# Looking among crystals that contain lithium for a set transverse speed of sound

Aim: among 12 crystals that contain lithium, find one with a transverse speed of sound of 3.617 km/s, within 0.100 km/s. Candidates are calculated one by one with PBEsol in Quantum ESPRESSO 7.5. From earlier calculations, the candidates have the following values of mean nearest-neighbour distance.

```
candidate         structure  mean nearest-neighbour distance (Å)
NaLi2F3                Immm                               2.0198
Li4H3Cl               Pm-3m                               2.2389
RbLiSe               P4/nmm                               2.8972
Li4IBr3               Pm-3m                               2.7783
LiBiO3                  R3c                               2.0251
KLiS                 P4/nmm                               2.7201
Li2CuGe               F-43m                               2.5474
Li2CuSb               F-43m                               2.6999
CsLiTe               P4/nmm                               3.1566
LiPbH3     cubic perovskite                               2.0239
CsLi3F4               Pm-3m                               2.5422
Li2VSbO6                R-3                               1.8962
```

Among crystals that contain lithium, a larger mean nearest-neighbour distance has mostly gone with a lower transverse speed of sound in earlier results. The search uses this as a guide, within crystals that contain lithium.

Starting with LiPbH3, the result is 1.864 km/s. Below the target, so the search moves to a smaller mean nearest-neighbour distance. Li2VSbO6, with 1.8962 Å, gives 4.547 km/s. A straight line through the last two results puts the target at a mean nearest-neighbour distance of about 1.9405 Å. Of those left, NaLi2F3 comes nearest (2.0198 Å) and gives 3.619 km/s. This is the crystal in question, and the search ends.